The question is which of 10 crystals of four elements has a bulk modulus of 21.1 GPa, within 5.0 GPa. The bulk modulus is calculated with SevenNet-l3i5+D3(BJ) in SevenNet, one candidate at a time. The following table gives, for each candidate, the mean nearest-neighbour distance obtained in earlier calculations.

| candidate | structure | mean nearest-neighbour distance (Å) |
|---|---|---|
| LuScNi2Sb2 | R3m | 2.6256 |
| Ca2HfSnO6 | P2_1/c | 2.1273 |
| MgZn2CdO4 | Pm | 2.0061 |
| BaCaSn2O6 | P4/mmm | 2.2063 |
| LaY3I4O4 | I4mm | 2.6301 |
| In6Te2Se3S | Cm | 2.7123 |
| YTaBr3Cl5 | P1 | 2.4542 |
| KNaTa2O6 | P4/mmm | 2.1514 |
| Mg4SiGe3N8 | P1 | 1.8789 |
| ZnAl2SnO6 | P-3m1 | 1.9005 |

Among crystals of four elements, a larger mean nearest-neighbour distance has generally gone together with a lower bulk modulus in earlier results, which helps to decide which candidate to try.

Starting with LaY3I4O4, the calculation gives 31.5 GPa.

Since the result lies above the target, the next candidate should have a larger mean nearest-neighbour distance. The crystal In6Te2Se3S, with 2.7123 Å, gives 23.8 GPa.

This result lies within the tolerance, and the crystal is the one sought.